Which of these 13 crystals of space group Cm comes to a formation energy of -1.08 eV/atom, within 0.04 eV/atom? Each is calculated in turn with PBEsol using Quantum ESPRESSO. The candidates and their volumes per atom, as found in earlier calculations, are these:

```
candidate   volume per atom (Å³)
Al3InSbAs3                 25.51
TiNbCN                     10.19
GaIn4BN6                   12.57
In4AsP3                    26.09
Al2Ga3InN6                 11.70
AlGaB2N4                    8.27
CsRbTeSe4                  32.76
Al5InN6                    11.23
In4SbAs2P                  28.94
InB5N6                      7.82
TaVMoO8                    13.24
Cr5Te5S3                   21.51
TaNbP2                     15.51
```

The choice of candidate follows a pattern seen earlier for crystals of space group Cm. Where the volume per atom is larger, the formation energy is mostly higher as well.

1. Starting with TaVMoO8, we obtain a formation energy of -2.37 eV/atom.
2. To raise the result, we choose CsRbTeSe4, whose volume per atom of 32.76 Å³ is larger. The calculation gives -0.63 eV/atom.
3. Based on a straight line through the last two values, the target lies at a volume per atom of approximately 27.71 Å³. The closest candidate not yet calculated is In4SbAs2P, at 28.94 Å³, and its result is -0.14 eV/atom.
4. The result for In4SbAs2P moved away from the target, against the rule of thumb. So the volume per atom is not all that counts, and the search continues. To lower the result, we choose TaNbP2, whose volume per atom of 15.51 Å³ is smaller. The calculation gives -1.07 eV/atom.

That settles the search: this crystal is the one wanted.